I look for the share of Ge replaced by As at which the lattice parameter c of SiGe (wurtzite) comes to 6.4468 Å, within 0.0070 Å, using r2SCAN in GPAW 26.7.0. Runs were possible only at 0, 5.56, 12.5 and 25 %, so the answer is limited to these settings.

The run at 5.56 % comes first and gives 6.4331 Å. Too low so far. Since a single run does not fix the direction, I run at 0 % as well and get 6.4692 Å. No setting meets the tolerance. The target of 6.4468 Å lies between the results for 0 % and 5.56 %, which are neighbours, but neither is close enough. The closest is 5.56 % with 6.4331 Å, and a straight line between the two results reaches the target at about 3.4 %.